Looking for a crystal with a chosen formation energy among crystals of space group I4/m

I tried to identify which of 13 crystals of space group I4/m has a formation energy matching −0.45 eV/atom within 0.10 eV/atom. For this I ran PBEsol calculations in Quantum ESPRESSO 7.5, one candidate at a time. From earlier calculations, I already knew the mean nearest-neighbour distance of each candidate. These values are listed here:

| candidate | mean nearest-neighbour distance (Å) |
|---|---|
| TiAu4 | 2.7872 |
| ZrHfPb2O6 | 2.1837 |
| CsNa2ScF6 | 2.1915 |
| Sr2HfSnO6 | 2.1649 |
| Sr2HfPbO6 | 2.1695 |
| Sr2TiPbO6 | 2.0943 |
| Ca2TiRuO6 | 2.0332 |
| Al4Pt | 2.7238 |
| Sr2ZrPbO6 | 2.1835 |
| La2AlRuO6 | 2.0135 |
| Sr2SnPbO6 | 2.1727 |
| Zr4HfSe10 | 2.7601 |
| Tl2Te5 | 2.9253 |

I chose the next candidate based on earlier results for crystals of space group I4/m, where a larger mean nearest-neighbour distance usually comes with a higher formation energy.

I began the search with Tl2Te5 and obtained −0.01 eV/atom.

Because the result was too high, I looked for a smaller mean nearest-neighbour distance and chose TiAu4 at 2.7872 Å. I got −0.33 eV/atom.

I drew a straight line through my last two results, which reaches the target at a mean nearest-neighbour distance of roughly 2.7354 Å. I therefore chose Al4Pt, whose mean nearest-neighbour distance is 2.7238 Å, and got −0.38 eV/atom.

I took this crystal as the answer, having made three runs.